This section searches for the pressure that gives CuAgCl2 (R-3m) a volume per atom of 16.412 Å³, with a tolerance of 0.100 Å³. All runs use PBEsol, as implemented in VASP 6.6.1. Calculations are available only at 0, 4, 8, 12 and 16 GPa.

At 0 GPa, the first run yields 17.737 Å³. Given that pressure lowers the volume per atom and that the present value is too high, the next run uses 4 GPa. Its result is 16.775 Å³. The value moved toward the target without reaching it. A run further on, at 12 GPa, gives 15.434 Å³. A straight line through the two latest runs meets the target at roughly 6.2 GPa. The next run is therefore at 8 GPa, the nearest available setting, giving 16.033 Å³. None of the available settings gives a result within the tolerance. The target 16.412 Å³ lies between the results of the neighbours 4 GPa and 8 GPa. The closer one is 4 GPa, at 16.775 Å³. A linear estimate places the target at about 6.0 GPa.